We determine the pressure at which NaAuRe2O8 (I-4) has a band gap of 1.389 eV. The tolerance is 0.010 eV. Calculations use r2SCAN as implemented in the unnamed plane-wave code. Calculations are available only at 0, 1.5, 3, 4.5 and 6 GPa.

The first run, at 1.5 GPa, gives 1.576 eV. The result lies above the target. A second run at 4.5 GPa is needed to find the direction. It yields 1.446 eV. Fitting a straight line to the last two points gives roughly 5.8 GPa. The nearest setting we can use is 6 GPa. It returns 1.392 eV. The target, 1.389 eV, is thus met within the tolerance. In total the search took three runs.